# Determination of the strain along [0001] under uniaxial stress that sets the volume per atom of Mg4Zn3O7 (R-3m)

The aim is to find the strain along [0001] under uniaxial stress at which Mg4Zn3O7 (R-3m) has a volume per atom of 10.000 Å³, within 0.006 Å³. The volume per atom is calculated with MACE-MPA-0 in MACE. Runs are possible only at the following settings: 0, +0.75, +1.5 and +2.25 %.

The first run, at 0 %, gives 9.871 Å³.

With the result too low, the search turns to the side indicated by physics: stretching a crystal usually gives it more volume. Accordingly, +0.75 % is run next and returns 9.912 Å³.

A straight line through the two latest results gives about +2.36 %. The nearest setting that can be used is +2.25 %. It gives 9.998 Å³.

The result matches 10.000 Å³ within the tolerance. The search ends here.